Tuning the mean nearest-neighbour distance of CaCl2 (Pnnm) by thickness of a film with (010) faces

Using Quantum ESPRESSO 7.5 with PBE, we search for the thickness of a film with (010) faces giving CaCl2 (Pnnm) a mean nearest-neighbour distance of 2.705 Å, within 0.003 Å. Any run has to use one of 6.5, 9.7, 13 and 16.2 Å.

First, at 16.2 Å: 2.723 Å.

Starting from an extreme setting left just one direction open once the first value proved too high. Next in line is 9.7 Å, which yields 2.704 Å. This lies within the tolerance of the target, so the search ends after two runs.